Which of 9 films that contain cadmium reaches a density of states near the Fermi level of 0.35 states/eV per atom, within 0.04 states/eV per atom, is settled by calculation. With PBEsol in the unnamed code, the candidates are treated one at a time. The table below lists the mean nearest-neighbour distance of each candidate, as known from earlier calculations.

| candidate | crystal structure | film | mean nearest-neighbour distance (Å) |
|---|---|---|---|
| ThCd3(0001) | – | 10 Å, Cd at the surface | 3.03 |
| ZnCdO2(110) | P4/mmm | 6.8 Å | 2.16 |
| CdGeAsP(11-20) | R3m | 6.1 Å | 2.41 |
| Zn2CdRu(100) | – | 7 Å, Cd at the surface | 2.59 |
| NbCd3(111) | Cu3Au type | 9.8 Å | 2.86 |
| CdO(001) | rock salt | 4.7 Å | 2.33 |
| Cd2TeSe(110) | – | 8 Å, Te at the surface | 2.78 |
| ThZr2Cd6(11-20) | – | 8 Å, Zr at the surface | 2.97 |
| LiHf2Cd(110) | – | 9 Å, Li at the surface | 2.90 |

Within films that contain cadmium, earlier results show a larger mean nearest-neighbour distance mostly paired with a higher density of states near the Fermi level, and this is what guides the choice here.

We begin with Zn2CdRu(100) and obtain 0.61 states/eV per atom.

Too high. Following the rule of thumb, we choose CdGeAsP(11-20), whose mean nearest-neighbour distance of 2.41 Å is smaller, and find 0.51 states/eV per atom.

This is too high, so the next candidate should have a smaller mean nearest-neighbour distance: CdO(001), with a mean nearest-neighbour distance of 2.33 Å. It gives 0.11 states/eV per atom.

At this point the search ends without a match. The results so far, together with the rule that guided the search, indicate that the crystal we want should have a mean nearest-neighbour distance between 2.33 Å and 2.41 Å. None of the untried candidates falls in that range. The closest result came from CdGeAsP(11-20), at 0.51 states/eV per atom.